**Screening crystals that contain manganese for a target mean nearest-neighbour distance**

Which of 11 crystals that contain manganese has a mean nearest-neighbour distance of 2.642 Å, within 0.030 Å? The mean nearest-neighbour distance is calculated with PET-OMat-S in UPET, one candidate at a time. The mean atomic mass of every candidate is already known and is listed below.

```
candidate           mean atomic mass (u)
TaMn3Zn4 (Cmmm)                       76
Mn2Co2N (P4/mmm)                      48
MnCoNiGe (F-43m)                      61
Mn4SiGe3 (R3)                         58
LaMnCrGe2 (I-4m2)                     78
LuMn6Sn6 (P6/mmm)                     94
Li2MnFeO4 (P2)                        24
Mn2CdSiO6 (P-3m1)                     35
CaMnSeS (Cm)                          52
ZrVMnOs (F-43m)                       97
ScMn2CuS4 (P4/mmm)                    43
```

Among crystals that contain manganese, a higher mean atomic mass mostly goes with a larger mean nearest-neighbour distance, according to earlier results. We use this to choose the next candidate.

Our first choice is LuMn6Sn6, and its mean nearest-neighbour distance is 2.764 Å.

Since the value is too high, we choose LaMnCrGe2, whose mean atomic mass is lower, at 78 u. Its result is 2.637 Å.

The search is therefore complete after two runs, and this crystal is the answer.